### FeNi2 (I4/mmm): adjusting thickness of a film with (110) faces to reach a given net spin moment per atom

Using VASP at the PBE level, we searched for the thickness of a film with (110) faces giving FeNi2 (I4/mmm) a net spin moment per atom of 1.376 μB, within 0.004 μB. Only 3.6, 5.3, 7.1 and 8.9 Å can be used as settings for the runs.

We started at 8.9 Å, which gives 1.351 μB.

Starting from an extreme setting gave a value below the target. That leaves only the settings on one side, and 7.1 Å comes next, at 1.377 μB. Close enough to 1.376 μB, so the search is complete.